**Finding the pressure that sets the bulk modulus of ZrGeO4 (I4_1/a)**

Which pressure brings the bulk modulus of ZrGeO4 (I4_1/a) to 286.2 GPa within 3.0 GPa? Runs with PBEsol in VASP answer this. The available settings are 0, 5, 10 and 15 GPa. No other settings can be run.

Starting at 5 GPa yields 245.9 GPa. Below target. With only one run the direction is unclear, so we test 0 GPa, which gives 223.7 GPa. A straight line through the last two runs reaches the target near 14.1 GPa. The closest available setting is 15 GPa, which gives 287.5 GPa. The result meets the tolerance. We stop here.